I searched for the biaxial strain in the (001) plane at which the mean nearest-neighbour distance of ScTaPb2O6 (Pmm2) is 2.0564 Å, give or take 0.0008 Å, using PBEsol in VASP. The setup allows runs at -1, -0.5, 0, +0.5 and +1 %, but not at any other setting.

The run at -0.5 % came first, with 2.0448 Å. With the current value too low, and given that stretching a crystal usually moves its atoms apart, the sensible next step was 0 %. It produced 2.0491 Å.

A straight line through the last two runs reaches the target at about +0.85 %. The nearest setting available is +1 %, which gave 2.0565 Å. Since that falls inside the tolerance, no further runs were needed. In total it took three runs.